This search looks for a crystal with a defect formation energy of 1.3 eV, within 0.1 eV, among 8 tellurium vacancies. The defect formation energy is calculated with PBE in SIESTA 5.4.2, one candidate at a time. The following table lists the maximum shift of a host atom of each candidate. These values come from earlier calculations.

```
candidate   crystal structure                                                               defect  max. shift of a host atom (Å)
Y2MgTe4                 P-6m2                           Te vacancy (4-fold site), cell of 27 atoms                          0.612
Cd4Te2SeS                P3m1                           Te vacancy (site 1 of 2), cell of 31 atoms                          0.777
GeSb2Te3Se                  –          Te vacancy (next to 3 Ge and 3 Sb), sheet, cell of 27 atoms                          0.276
Zn4Te2SeS                P3m1                           Te vacancy (site 1 of 2), cell of 31 atoms                          1.124
NaLiSc2Te4             P4/mmm                 Te vacancy (next to 2 Li and 4 Sc), cell of 31 atoms                          0.253
Sb4AsTe4Br                  –                    Te vacancy (site 2 of 4), sheet, cell of 19 atoms                          1.046
AgInTe2                   R3m                 Te vacancy (next to 3 Ag and 1 In), cell of 27 atoms                          1.126
KLiTe                  P4/nmm  Te vacancy, −1% biaxial strain in the (001) plane, cell of 23 atoms                          0.148
```

Among tellurium vacancies, a larger maximum shift of a host atom mostly goes with a lower defect formation energy. The search uses this to choose the next candidate.

Candidate one is the Te vacancy in GeSb2Te3Se. It yields 1.5 eV. The value is too high. The Te vacancy in Y2MgTe4 is calculated next, because its maximum shift of a host atom of 0.612 Å is larger. The result is 3.6 eV. The rule of thumb fails for the Te vacancy in Y2MgTe4, whose result moved away from the target. This shows that the maximum shift of a host atom does not explain everything. The search proceeds. Since the value is too high, the next crystal needs a larger maximum shift of a host atom. The Te vacancy in AgInTe2 has a maximum shift of a host atom of 1.126 Å. Its calculated value is 1.0 eV. A straight line through the last two results puts the target at a maximum shift of a host atom of about 1.067 Å. Among the remaining candidates, the Te vacancy in Sb4AsTe4Br comes nearest, at 1.046 Å. It gives 1.3 eV. The sought crystal has been found. No further candidates are checked.